# Screening crystals of three elements by formation energy

Which of 8 crystals of three elements has a formation energy of -0.88 eV/atom, within 0.08 eV/atom? We answer this by calculating the formation energy with PBEsol in VASP, one candidate after the other. Earlier calculations have already provided the mean nearest-neighbour distance of these candidates. They are listed here.

| candidate | mean nearest-neighbour distance (Å) |
|---|---|
| InAg2Au (P-6m2) | 2.883 |
| Co7Pd2Sn3 (P3m1) | 2.497 |
| HfTi3O8 (I-42m) | 1.897 |
| TaGe2Sb (R3m) | 2.635 |
| LiCu2Si (Heusler) | 2.463 |
| Zr3TiN4 (Cmmm) | 2.215 |
| LiInPt2 (P4/mmm) | 2.754 |
| Li2GeS3 (Cmc2_1) | 2.261 |

For crystals of three elements, earlier results suggest that the formation energy is mostly higher when the mean nearest-neighbour distance is larger. The choice of candidates follows this trend. Our first calculation, for LiCu2Si, gives a formation energy of -0.25 eV/atom. Since the value is too high, we pick Li2GeS3, whose mean nearest-neighbour distance is smaller at 2.261 Å. The calculation gives -0.91 eV/atom. This is the crystal the search was looking for.